Which of 15 crystals that contain ruthenium has a maximum zone-centre phonon frequency without LO shift of 680.8 cm⁻¹, within 20.0 cm⁻¹? The maximum zone-centre phonon frequency without LO shift is calculated for one candidate at a time with SevenNet-0 in SevenNet. Each candidate's mean nearest-neighbour distance is already available from earlier calculations, as shown here.

```
candidate,mean nearest-neighbour distance (Å)
SrRu2PbO6 (P4mm),2.1210
HfNiRuSi2 (I-4m2),2.4476
AgRu (P4/mmm),2.6171
Ru2SiGe (Heusler),2.5956
Al6Cu4IrRu (P2/m),2.4863
TaRuO4 (P2_1/c),2.0093
Al6Ni3Rh2Ru (Pmm2),2.5365
Al4CuRu (P4/mmm),2.5384
Al2CuPtRu2 (P4/mmm),2.5905
Al4Ni3Ru (P4/mmm),2.5279
LaRuSi (P4/nmm),2.6661
LiIn2Ru (Heusler),2.8319
Al2Ru5 (R-3m),2.5786
Al6CoNiRu (P3m1),2.4417
La2AlRuO6 (R-3),2.0366
```

The choice follows a trend from earlier results for crystals that contain ruthenium: where the mean nearest-neighbour distance is larger, the maximum zone-centre phonon frequency without LO shift is mostly lower.

The search starts with AgRu, which yields 217.2 cm⁻¹. Since the value falls short of the target, we pick TaRuO4, with a smaller mean nearest-neighbour distance of 2.0093 Å. Its result is 690.2 cm⁻¹. The search ends with TaRuO4, which gives 690.2 cm⁻¹.